Candidates are calculated one after another until one has a volume per atom of 12.8 Å³, within 0.3 Å³. The pool holds 10 crystals that contain tungsten. The method is PET-OMat-S in UPET 0.3.1. For each candidate, the mean atomic mass is known in advance:

\begin{tabular}{lr}
\hline
candidate & mean atomic mass (u) \\
\hline
Ba2CuWO6 (Fm-3m) & 61.80 \\
Ti2TaRu4W (P4/mmm) & 108.10 \\
Ta3W2 (I4/mmm) & 182.11 \\
V2WC3 (P-62c) & 53.63 \\
Cr2W4CN (P-3m1) & 108.17 \\
ZrWB4 (P-6m2) & 53.05 \\
Zr2W2C3 (R3m) & 83.74 \\
NbWSi2Ge2 (Cmmm) & 79.70 \\
TaW14Mo (I-42m) & 178.17 \\
WMoN (P2/m) & 97.93 \\
\hline
\end{tabular}

For crystals that contain tungsten, the mean atomic mass and the volume per atom tend to rise together. A higher mean atomic mass usually means a larger volume per atom. The search uses this pattern. The first candidate is Ta3W2. Its volume per atom comes out as 17.3 Å³. The target is lower. Hence WMoN is tried, whose mean atomic mass is lower at 97.93 u. Its value is 12.1 Å³. The last two results, joined by a straight line, suggest a mean atomic mass of about 109.26 u. Among those left, Cr2W4CN (108.17 u) is closest, and it gives 12.8 Å³. The crystal matches the target within the tolerance. No further candidates are needed.